### Setting the band gap of YScInN3 (P3m1) through the biaxial strain in the (0001) plane

Goal: the biaxial strain in the (0001) plane at which YScInN3 (P3m1) has a band gap of 1.18 eV, within 0.01 eV. Calculations with PBEsol in FLEUR MaX-R8.1. Before these runs, each structure was relaxed with PBE. Runs are possible only at -3, -1.5, 0, +1.5 and +3 %.

Start at 0 %, giving 1.13 eV. Below target, direction unknown. Second run at +1.5 %: 1.16 eV. By a linear estimate the target lies at about +2.5 %. Next run at +3 %, the nearest setting: 1.18 eV. The target of 1.18 eV is met within tolerance, so the search stops here.